Biaxial strain in the (001) plane required for a target in-plane stress in Zr2HfTiO8 (Immm)

For Zr2HfTiO8 (Immm), the biaxial strain in the (001) plane giving an in-plane stress of -10.15 GPa, within 1.00 GPa, was sought. The runs used PET-MAD-S 1.6+D3(BJ) in UPET 0.3.1. Runs were available for -1.6, -0.8, +0.8 and +1.6 %, and only for these.

Starting at -0.8 %, the calculation returned -5.03 GPa.

The value so far was too high. Because more stretching needs more tensile stress, the next run used -1.6 %, which gave -10.45 GPa.

With this the target of -10.15 GPa was met within the tolerance, and the search stopped.

An interpolation between the runs placed exactly -10.15 GPa near -1.556 %.